## Step by step: reaching a chosen basal-plane Drude plasma energy in Mg (hcp) by changing the biaxial strain in the (0001) plane

Here we search for the biaxial strain in the (0001) plane that gives Mg (hcp) a basal-plane Drude plasma energy of 7.54 eV, with a tolerance of 0.01 eV, by running PBEsol calculations in the unnamed plane-wave code. Runs are available at 0, +0.5, +1 and +1.5 % and at no other settings.

To begin, we try +1 %. The result is 7.59 eV.

The value is above the target, but a single run does not show the direction. A second run at +1.5 % gives 7.63 eV.

A linear estimate from the last two runs points to about +0.38 %. The nearest setting available is +0.5 %, and there the result is 7.54 eV.

This is within the tolerance of the target, so the search ends here after three runs.